### Finding the right thickness of a film with (10-10) faces for the density of states near the Fermi level of ScCuSi (P-62m)

Our aim was to tune the thickness of a film with (10-10) faces until the density of states near the Fermi level of ScCuSi (P-62m) came within 0.010 states/eV per atom of 0.494 states/eV per atom. All runs were done in VASP with PBEsol. The calculations could be done at 5.5, 11, 16.4 and 21.9 Å only.

We started at 11 Å and got 0.314 states/eV per atom.

The value is below the target, but from a single run we do not know in which direction to move. A second run at 5.5 Å gives 0.490 states/eV per atom.

We stopped here, since this result is within the tolerance. In total the search took two runs.